## Tuning the volume per atom of Cu2SeS (P3m1) by strain along [0001] under uniaxial stress

We looked for the strain along [0001] under uniaxial stress at which Cu2SeS (P3m1) has a volume per atom of 18.986 Å³, to within 0.010 Å³, using PBE in GPAW 26.7.0. Runs were only possible at -0.75, 0, +0.75 and +1.5 %.

Starting at 0 %, we obtained 18.796 Å³.

Because stretching a crystal usually gives it more volume and the last result was too low, the next setting followed directly: +1.5 %. Its run gave 18.987 Å³.

The value was within the tolerance, so we stopped after two runs.

Between the runs, interpolation placed exactly 18.986 Å³ at about +1.492 %.